Locating a prescribed mean nearest-neighbour distance among crystals of space group P4/mmm

Target: a mean nearest-neighbour distance of 2.7373 Å within 0.0500 Å. Candidates: 12 crystals of space group P4/mmm. Calculations: PET-OMAD-S, UPET, one at a time.

Already available for all candidates is the mean atomic mass:

\begin{tabular}{lr}
\hline
candidate & mean atomic mass (u) \\
\hline
La2ScAlO6 & 44.58 \\
SnPb3S4 & 108.57 \\
GaPt6Bi & 181.15 \\
SrAg & 97.75 \\
SnPb3Se4 & 132.02 \\
SnPb3Te4 & 156.34 \\
Sc2V2CuPt & 75.07 \\
K2PdCl4 & 46.63 \\
CaCdF4 & 38.08 \\
Rb2PtCl4 & 72.55 \\
Ca2TiSiO6 & 25.21 \\
TaO2F & 57.99 \\
\hline
\end{tabular}

Trend for crystals of space group P4/mmm from earlier results: higher mean atomic mass, mostly larger mean nearest-neighbour distance. The candidates are chosen accordingly. First, SnPb3Se4. Result: 3.0133 Å. Above the target, so the choice moves to a lower mean atomic mass. SrAg (97.75 u) gives 3.3271 Å. Against the rule of thumb, SrAg moved the result away from the target. Mean atomic mass alone does not decide, and the search goes on. Since the last result is too high, the next candidate has a lower mean atomic mass: CaCdF4, at 38.08 u, giving 2.3410 Å. The last two results, joined by a straight line, place the target near a mean atomic mass of 62.06 u. TaO2F, with 57.99 u, comes nearest and gives 1.9558 Å. Result for TaO2F: further from the target, against expectation from mean atomic mass. The search continues nonetheless. Since the last result is too low, the next candidate has a higher mean atomic mass: Sc2V2CuPt, at 75.07 u, giving 2.7102 Å. Sc2V2CuPt meets the target with 2.7102 Å, after five runs.